We want the pressure at which the band gap of Mg3CdO4 (Pm-3m) comes to 1.094 eV, give or take 0.005 eV. Calculations with PBEsol in VASP 6.6.1 should tell us. Keep in mind that the calculations can only be done at 0, 1.5, 3, 4.5 and 6 GPa.

The first run, at 0 GPa, gives 1.065 eV. Too low at the very first setting, which was already at the edge of the range. So the search can only continue on one side, and 1.5 GPa is the next stop. It returns 1.093 eV. Good enough: it is inside the tolerance band around 1.094 eV, so no further runs are needed.